Calculations with SevenNet-l3i5 in SevenNet 0.13.0 are used to locate the biaxial strain in the (0001) plane at which ZrVN2 (P-3m1) has a mean nearest-neighbour distance of 2.172 Å, within 0.002 Å. Calculations are available only at -4.5, -3, -1.5 and 0 %.

Beginning at -4.5 %, the calculation returns 2.144 Å. It is known that stretching a crystal usually moves its atoms apart. Given a result that is too low, the search continued with -3 %, which gave 2.158 Å. A straight line through the last two runs reaches the target at about -1.5 %. The nearest available setting is -1.5 %, which gives 2.171 Å. The result is close enough to 2.172 Å to lie within the tolerance, so the search stops here.